The aim is to locate the biaxial strain in the (010) plane for which the minimum direct gap of In2TeS (Fmmm) comes to 0.492 eV within 0.010 eV, using r2SCAN in VASP. The choice is restricted to 0, +1, +2 and +3 %, since those are the only settings at which runs can be made.

At 0 %, the first result is 0.201 eV.

The first run used the setting at the very end of the range, and its result was too low, so the search continued with the settings on the only side left, beginning with +1 %. It gave 0.303 eV.

A straight line through the last two runs reaches the target at about +2.9 %. The nearest available setting is +3 %, which gives 0.498 eV.

That meets the target within the tolerance, so we can stop here.